For Ge2N2O (Imm2), we seek the strain along [010] under uniaxial stress that brings the volume per atom to 13.836 Å³, allowing a deviation of 0.030 Å³. The values come from CP2K 2026.2 calculations with PBE+D3. Calculations are available at -3, -1.5, 0, +1.5 and +3 % and at no other settings.

At 0 %, the starting point, the result is 13.968 Å³.

It is known that stretching a crystal usually gives it more volume. Given a value that is too high, the search turns to -3 %, where the result is 13.690 Å³.

A straight line through the last two runs reaches the target at about -1.4 %. The nearest available setting is -1.5 %, which gives 13.831 Å³.

The target of 13.836 Å³ is thereby met within the tolerance, after three runs in all.